Aim of this series: the pressure giving YSn3 (Fm-3m) a mean nearest-neighbour distance of 3.210 Å within 0.002 Å, found from runs with LDA in SIESTA. Only the settings 0, 1, 2 and 3 GPa were available for runs.

Started at 0 GPa. Result: 3.244 Å. Result too high. Because pressure usually brings the atoms closer together, the search moved to 1 GPa, which returned 3.227 Å. Fitting a straight line to the last two runs gave about 2.0 GPa. The closest setting on hand, 2 GPa, was run next and gave 3.211 Å. The result lay within the tolerance, so the search stopped there.

The runs were as follows, in the order they were done.

| pressure (GPa) | mean nearest-neighbour distance (Å) |
|---|---|
| 0 | 3.244 |
| 1 | 3.227 |
| 2 | 3.211 |